### Searching among films that contain selenium for a given electron affinity

Which of 8 films that contain selenium has an electron affinity of 3.48 eV, within 0.04 eV? The electron affinity is calculated with HISS+SOC in the unnamed code, one candidate at a time. The calculations use structures relaxed previously with HSE06. The band gap of each candidate is known from earlier calculations:

| candidate | crystal structure | film | band gap (eV) |
|---|---|---|---|
| SrAgBiSe3(010) | P2_1/m | 8.4 Å | 1.8 |
| GaCdSbSe(11-20) | R3m | 6.5 Å | 1.6 |
| Ag2SnTe2Se(010) | Cmc2_1 | 20.1 Å | 1.0 |
| Zn4CdTeSe4(11-20) | R3m | 8.2 Å | 2.7 |
| Bi2SeO6(110) | Ccce | 8.0 Å | 4.2 |
| ScInSe2(11-20) | R3m | 3.8 Å | 2.9 |
| Mg2ZnSe2S(100) | Cmc2_1 | 12.3 Å | 4.0 |
| Ag2SnSeS2(100) | Cmc2_1 | 18.3 Å | 2.0 |

In earlier results for films that contain selenium, band gaps and electron affinities mostly move in opposite directions: a larger band gap, a smaller electron affinity. The selection follows this trend.

1. We start with ScInSe2(11-20) and obtain 3.22 eV.
2. Below the target. Next is Ag2SnSeS2(100), whose band gap is smaller at 2.0 eV, with a result of 4.25 eV.
3. A straight line through the last two results gives a target band gap of about 2.7 eV. Zn4CdTeSe4(11-20), at 2.7 eV, is the closest one left and yields 3.49 eV.

The crystal fits the target 3.48 eV. The search is finished.